### A crystal with a set band gap, sought among crystals of space group Cmm2 that contain tin

Which of 12 crystals of space group Cmm2 that contain tin has a band gap of 0.959 eV, within 0.100 eV? Candidates are calculated one after another with r2SCAN, run in VASP.

Values of volume per atom from earlier calculations are given for each candidate in the table below.

```
candidate,volume per atom (Å³)
HfSiGeSnO8,10.388
YNb5VSn6,20.894
MgSn2O3,17.813
HfGeSn2O8,11.499
Ti4PdPt3Si2Sn2,18.257
CuSn2O3,17.190
Si4GeSn3,25.486
Si5Sn2C,20.439
SiGeSn2O8,10.263
Ba3Ti2SnO9,13.378
Si5Sn2Pb,25.567
Si5GeSn2,23.706
```

Previous results for crystals of space group Cmm2 that contain tin indicate that a larger volume per atom mostly comes with a smaller band gap. Candidates were chosen with this in mind.

For Ba3Ti2SnO9, taken first, the band gap is 2.854 eV. Since the last value exceeds the target, a candidate with a larger volume per atom is chosen. YNb5VSn6 (20.894 Å³) gives 0.000 eV. Linear estimate: a volume per atom of about 18.368 Å³. Nearest remaining candidate: Ti4PdPt3Si2Sn2, at 18.257 Å³. Result: 0.910 eV. This crystal meets the target. The search was completed in three runs.